At what share of Nb replaced by Ti does the lattice parameter b of ZrNbN2 (P4/mmm) reach 4.4689 Å, within 0.0020 Å? Calculations with r2SCAN in the unnamed plane-wave code answer the question. Runs were possible at a fixed set of values, namely 0, 33.3, 66.7 and 100 %.

At 0 %, the first calculation yields 4.4961 Å. The first run sat at one end of the range of settings, and its result came out too high. That leaves settings on one side only. The next run, at 33.3 %, gives 4.4689 Å. This meets the target closely enough, and the search ends.